# The mean nearest-neighbour distance of CuScO2 (R-3m) as a function of biaxial strain in the (11-20) plane

Using VASP 6.6.1 with HSE06, we search for the biaxial strain in the (11-20) plane giving CuScO2 (R-3m) a mean nearest-neighbour distance of 1.97 Å, within 0.01 Å. Runs can only be done at 0, +1.5, +3 and +4.5 %.

First, at 0 %: 1.91 Å. It is known that stretching a crystal usually moves its atoms apart. As the current value is too low, the search moves to +3 % and obtains 1.95 Å.

Next, a linear estimate: about +4.5 %. The nearest available setting is +4.5 %, and it gives 1.97 Å. That is close enough to the target of 1.97 Å, and the search stops here.